**Finding a crystal with a given maximum gap near the Fermi level among point defects in crystals that contain iodine**

This section identifies which of 15 point defects in crystals that contain iodine has a maximum gap near the Fermi level of 2.25 eV, within 0.10 eV. We calculated candidates one by one with PBEsol in GPAW.

Earlier calculations give the distance to the site's neighbours of every candidate. These values are listed below.

```
candidate   crystal structure                                                               defect  mean distance to neighbours (Å)
GaCuI4                    I-4                                           Cd-doped, cell of 30 atoms                            2.787
Cs2IBr                 I4/mmm  Se-doped, −0.8% biaxial strain in the (001) plane, cell of 32 atoms                            3.803
SrLi4Se2I2             P4/mmm                                            S-doped, cell of 36 atoms                            3.034
LiI                  wurtzite                                            S-doped, cell of 36 atoms                            2.453
Rb2ICl                 P4/mmm                                           Te-doped, cell of 32 atoms                            3.641
KNaI2                    R-3m                                           Te-doped, cell of 28 atoms                            3.379
CsI                 rock salt                                           Br-doped, cell of 32 atoms                            3.705
CdI2                        –                                                       4.17% S, sheet                            2.583
SrCaAsI                  Pmm2                        25% Ag, +1% biaxial strain in the (001) plane                            2.449
CdHgPI                   Pmm2                                                               25% Al                            2.364
Cu3AgI4                 P-43m                                           Zn-doped, cell of 32 atoms                            2.827
Rb2IBr                 P4/mmm                                            S-doped, cell of 32 atoms                            3.397
BaSrI2F2               P2_1/m                                            S-doped, cell of 24 atoms                            3.055
CdIBr                       –                                    Se-doped, sheet, cell of 36 atoms                            2.611
CsRbIBr                P4/mmm                                            S-doped, cell of 32 atoms                            3.599
```

The choice of candidates followed a trend from earlier results for point defects in crystals that contain iodine. In these, the distance to the site's neighbours and the maximum gap near the Fermi level mostly rise together.

1. The first candidate is Te-doped KNaI2. Its maximum gap near the Fermi level is 2.72 eV.
2. The result exceeds the target. S-doped BaSrI2F2, with its smaller distance to the site's neighbours of 3.055 Å, gives 2.50 eV.
3. A linear estimate places the target near a distance to the site's neighbours of 2.687 Å. The closest remaining candidate is Se-doped CdIBr, with 2.611 Å, which gives 2.61 eV.
4. With Se-doped CdIBr, the value moved away from the target. The distance to the site's neighbours is therefore not all that matters, and we continued the search. To lower the result, we chose SrCaAsI with 25% Ag, whose distance to the site's neighbours is smaller (2.449 Å). This gives 0.77 eV.
5. A straight line through the last two results points to a distance to the site's neighbours near 2.579 Å. The nearest candidate left is CdI2 with 4.17% S (2.583 Å), and it gives 2.28 eV.

This crystal meets the target of 2.25 eV, and the search ends.